The question is which of 11 crystals of three elements has a volume per atom of 13.4 Å³ to within 0.4 Å³. The volume per atom is obtained candidate by candidate from PET-OMat-S calculations in UPET. Each candidate's mean atomic mass is known already. These values are listed below.

\begin{tabular}{lr}
\hline
candidate & mean atomic mass (u) \\
\hline
AgAu3Pd (P3m1) & 161 \\
TiTaSi2 (Pmmm) & 71 \\
MnAgO2 (P6\_3/mmc) & 49 \\
Si5SnC2 (P-42m) & 35 \\
ZrHfSe4 (P4/mmm) & 98 \\
LiNbO3 (cubic perovskite) & 30 \\
PbSnS2 (Amm2) & 98 \\
CoPt2Si6 (Immm) & 69 \\
Sc2GaH9 (P-3m1) & 14 \\
ZrPd7As2 (I4/mmm) & 99 \\
CuAgPt (half-Heusler) & 122 \\
\hline
\end{tabular}

Among crystals of three elements, a higher mean atomic mass has mostly gone together with a larger volume per atom in earlier results. This trend, which we apply only within crystals of three elements, guides our choice.

The first candidate is Si5SnC2, whose volume per atom comes out at 16.0 Å³. The value is too high. A lower mean atomic mass should help, so we take Sc2GaH9, whose mean atomic mass is 14 u, and obtain 13.2 Å³. We have therefore found the crystal in question and can stop here.